We have been determining, by calculation with r2SCAN in VASP 6.6.1, which pressure gives InBSbAs (Pmm2) a lattice parameter a of 3.424 Å to within 0.003 Å. The set of settings we were able to run comprises 0, 1.5, 3 and 4.5 GPa and nothing else.

At 1.5 GPa, the first calculation returned 3.471 Å. Since pressure usually shortens the lattice parameters, and the value found so far was too high, the search shifted to 3 GPa, where the result was 3.448 Å. The last two runs, joined by a straight line, point to about 4.6 GPa. At 4.5 GPa, the nearest setting we could use, the calculation gave 3.423 Å. The result matches the target of 3.424 Å within the tolerance, and with three runs made the search was finished.